Finding a crystal with a chosen band gap among crystals of space group P-3m1 that contain oxygen

Among 13 crystals of space group P-3m1 that contain oxygen, one with a band gap of 3.62 eV is wanted. Results within 0.10 eV count as a match. The band gap comes from HSE06 calculations in VASP, done for one candidate after another.

The next table shows one value per candidate. It is the formation energy, taken from earlier calculations.

```
candidate   formation energy (eV/atom)
Ca2MgO3                        -2.8858
MgZn2O3                        -1.9033
Ba3Zr2HfO9                     -3.5043
Ba2MgO3                        -2.3763
Y2CuAgO4                       -2.5111
Y2O3                           -3.7308
Mg4ZnCdO6                      -2.2804
La2O3                          -3.5899
NaLi3C2O6                      -1.7835
Bi2O3                          -1.0399
Ba3ZrTi2O9                     -3.3405
Ba3Zr2TiO9                     -3.4087
AlGaAg2O4                      -1.6818
```

Among crystals of space group P-3m1 that contain oxygen, a higher formation energy mostly goes with a smaller band gap. This is known from earlier results. It helps us choose the next candidate.

The search begins with Mg4ZnCdO6. Its band gap is 3.90 eV. This result is too high. So the next candidate should have a higher formation energy. I chose MgZn2O3, with a formation energy of -1.9033 eV/atom. It gives 3.66 eV. This crystal meets the target. No further candidates need to be checked.